For SiO2 (P3_121), I searched for the biaxial strain in the (11-20) plane that gives a minimum direct gap of 6.57 eV, within 0.02 eV. The runs used r2SCAN in the unnamed plane-wave code. The crystal structures had been relaxed beforehand with PBE, a different method from the one used here. At the moment the only settings I can compute are 0, +1, +2 and +3 %.

I started at 0 %. That gives 6.65 eV.

My first run sat at the very end of the available settings. Its value came out too high. So the search can only move in one direction. I ran +1 % next. The result is 6.58 eV. That result meets the target within the tolerance. No further runs are needed.